The volume per atom of TaNO (C2/m) should come to 13.508 Å³, within 0.006 Å³. The question is which strain along [010] under uniaxial stress achieves this. Runs with PBEsol in VASP are used to find out. Settings are fixed in advance. They are 0, +0.75, +1.5 and +2.25 %, and runs are possible at these only.

The first run is at 0 %. It gives 13.426 Å³. So far the result is too low. Since stretching a crystal usually gives it more volume, the search moves to +0.75 %. That run gives 13.466 Å³. The last two runs define a straight line. It meets the target near +1.54 %. The run is made at +1.5 %, the nearest setting, and gives 13.509 Å³. The result meets the target of 13.508 Å³ within the tolerance. The search stops after three runs.